**Lattice parameter a of RbGeIBr2 (P4/mmm) as a function of pressure**

PBE calculations in Quantum ESPRESSO locate the pressure that gives RbGeIBr2 (P4/mmm) a lattice parameter a of 5.4371 Å, within 0.0200 Å. We can run calculations only at 0, 2, 4 and 8 GPa.

A first calculation at 0 GPa returns 5.5653 Å. The current result is too high, and pressure usually shortens the lattice parameters. The search therefore tries 2 GPa next and obtains 5.4244 Å. That meets the target of 5.4371 Å within the tolerance, and the search stops.